### Screening crystals that contain tantalum for a target maximum zone-centre phonon frequency without LO shift

Which of 17 crystals that contain tantalum has a maximum zone-centre phonon frequency without LO shift of 913.6 cm⁻¹, give or take 20.0 cm⁻¹? To answer this, we calculate the maximum zone-centre phonon frequency without LO shift of one candidate after another, using MACE-MPA-0 in MACE. The following table shows the mean nearest-neighbour distance for each candidate, as obtained in earlier calculations.

| candidate | structure | mean nearest-neighbour distance (Å) |
|---|---|---|
| Ta2Au2P3Cl3 | Amm2 | 2.481 |
| TaW2 | Fmmm | 2.754 |
| LuScTa2O8 | I-4m2 | 1.914 |
| Ta2Nb2CN3 | C2/m | 2.194 |
| TaWSi2Ge2 | P4/mmm | 2.656 |
| TiTaVC | R3m | 2.312 |
| MgTaO3 | cubic perovskite | 2.159 |
| HfTa3Al2C2 | P3m1 | 2.362 |
| TaVC2 | P-3m1 | 2.178 |
| TiTaSiGe | Pmmm | 2.605 |
| SrTaZnO4 | I4mm | 2.042 |
| Ba4TaGaO8 | C2/m | 2.225 |
| Ba2TaNbO6 | P4/mmm | 2.224 |
| TaNbWP3 | P3m1 | 2.471 |
| Ta2VMoC4 | C2/m | 2.159 |
| Zr2HfTaN4 | P4mm | 2.229 |
| K2ScTa2O8 | P4/mmm | 2.219 |

The choice of candidates is guided by earlier results for crystals that contain tantalum, in which a larger mean nearest-neighbour distance mostly comes with a lower maximum zone-centre phonon frequency without LO shift. The first candidate is Ta2Nb2CN3, and the calculation gives 654.7 cm⁻¹. Since we are below the target, the next candidate should have a smaller mean nearest-neighbour distance. We choose LuScTa2O8, whose mean nearest-neighbour distance is 1.914 Å, and get 917.2 cm⁻¹. This is the crystal we wanted, found after two runs.